In this example we have 10 films with (110) faces that contain arsenic and want to find one whose electron affinity is 3.7 eV, within 0.1 eV. The electron affinity is calculated for one candidate at a time, using HSE06@PBE in GPAW 26.7.0. The structures used here were not relaxed with the same method but had been relaxed beforehand with r2SCAN.

For each candidate we also know the band gap from previous calculations. These values are collected in the following table.

```
candidate      crystal structure                    film  band gap (eV)
BAs(110)             zinc blende                  11.8 Å            0.9
AlAs(110)            zinc blende                  12.2 Å            1.7
LiMgAs(110)         half-Heusler                   8.8 Å            2.2
Al2AsP(110)               Pmn2_1                   3.4 Å            3.5
Al2SbAs(110)                   –  9 Å, As at the surface            1.5
AlGa2As3(110)             Cmc2_1                  11.8 Å            2.0
GaAs(110)            zinc blende                  12.1 Å            1.5
MgSnAs2(110)               I-42d                   6.5 Å            1.1
YAsO4(110)              I4_1/amd                   5.0 Å            5.5
BeSiAs2(110)               I-42d                  15.1 Å            1.0
```

To choose among the candidates, we rely on earlier results for films with (110) faces that contain arsenic. In those, a larger band gap has mostly been accompanied by a smaller electron affinity.

We begin with AlGa2As3(110), whose electron affinity comes out as 3.5 eV.

The result is too low. Following our rule, we turn to Al2SbAs(110), which has a smaller band gap of 1.5 eV, and obtain 3.8 eV.

That is close enough to 3.7 eV, which makes this crystal the one we wanted. We needed two runs to find it.